For Si2GeO6 (C2), the biaxial strain in the (100) plane is varied until the volume per atom reaches 13.16 Å³ within 0.01 Å³, with each run calculated by SevenNet-0+D3(BJ) in SevenNet 0.13.0. The choice is limited to 0, +0.5, +1 and +1.5 %, because runs were possible only at these settings.

A first run at +0.5 % results in 13.06 Å³. Up to this point the value was too low. It is known that stretching a crystal usually gives it more volume, so the search moved to +1 % and obtained 13.15 Å³. The difference from the target is within the tolerance, and the search was complete after two runs.